## GaInAs2 (Cm): strain along [100] under uniaxial stress for a specified uniaxial stress

For GaInAs2 (Cm), the strain along [100] under uniaxial stress giving a uniaxial stress of -1.459 GPa, within 0.200 GPa, is located through MACE-MPA-0 calculations in MACE. The answer must come from runs at -2.4, -1.2, +1.2 and +2.4 %, since these are the only settings that can be computed.

A first calculation at -1.2 % yields -0.776 GPa. The value is too high. Since more stretching needs more tensile stress, the next run uses -2.4 %, which gives -1.538 GPa. With this result inside the tolerance, the search ends. It took two runs.